I wanted to know at which biaxial strain in the (100) plane the minimum direct gap of Ga3In2As2P3 (Cm) would come to 0.456 eV, within 0.005 eV. This was worked out with PBE calculations in CP2K. Because runs were possible at -2.25, -1.5, -0.75 and 0 % only, the search was restricted to this set of settings.

At 0 %, the first calculation gave 0.366 eV. The value from the first run was too low, and that run had been made at one end of the range of settings. This left only settings on one side, and of these -0.75 % was run next, giving 0.410 eV. A straight line through the last two runs reached the target at about -1.53 %. The nearest available setting was -1.5 %, which gave 0.442 eV. The last step had gone in the right direction but not far enough, so the next run was at -2.25 %, further on. This gave 0.465 eV. The results for -2.25 % and -1.5 %, two neighbouring settings, bracketed 0.456 eV, but neither was close enough. The search therefore ended without a match. -2.25 % was the closest, giving 0.465 eV, and a straight line between the two points crossed the target near -1.96 %.